Task: find the biaxial strain in its plane at which the maximum atomic spin moment of VAsBr (single layer) reaches 0.38 μB, within 0.01 μB. Each run calculates the maximum atomic spin moment with PBEsol in FLEUR MaX-R8.1. Each run must use one of the following settings: 0, +1, +2 and +3 %.

Starting at 0 %, the result is 0.44 μB. Result of the first run, at the edge of the range: too high. The search therefore moves to the only side left and runs +2 %, obtaining 0.38 μB. This is within the tolerance, so the search ends.